# Finding a target density for Ni3Bi4 (C2/m) by varying the biaxial strain in the (001) plane

Our question is simple to state: what biaxial strain in the (001) plane brings the density of Ni3Bi4 (C2/m) to 11.27 g/cm³, to within 0.01 g/cm³? Calculations with SevenNet-l3i5 in SevenNet 0.13.0 will tell us. Runs are available at 0, +1, +2 and +3 % and at no other settings.

Starting at 0 %, the calculation returns 11.35 g/cm³. Our current value is too high. Because stretching a crystal usually lowers its density, the next run uses +2 %, and the result is 11.19 g/cm³.

A linear estimate from the last two runs points to about +1.0 %. The nearest setting available is +1 %, and there the result is 11.27 g/cm³. That is within the tolerance, and no further runs are needed.